## Candidates for a given mean nearest-neighbour distance from crystals of space group Pmmn

The question is which of 9 crystals of space group Pmmn has a mean nearest-neighbour distance of 2.20 Å, within 0.03 Å. The mean nearest-neighbour distance is calculated one candidate at a time with PBEsol in VASP.

The known mean atomic mass of each candidate is given in the following table.

```
candidate  mean atomic mass (u)
TiW                       115.9
AlCo3                      50.9
TiV                        49.4
InAu3                     176.4
ZrTiC2                     40.8
TaNbN2                     75.5
Ni3Sn                      73.7
Ta3CuO8                    61.2
Ta3AgO8                    64.9
```

Earlier results indicate a rule for crystals of space group Pmmn. Those with a higher mean atomic mass mostly show a larger mean nearest-neighbour distance. The search relies on this rule.

1. The search begins with Ni3Sn, which gives a mean nearest-neighbour distance of 2.52 Å.
2. The result exceeds the target. So we choose ZrTiC2, whose mean atomic mass is lower at 40.8 u. Its result is 2.18 Å.

This matches the target of 2.20 Å within the tolerance. It is the crystal that was sought.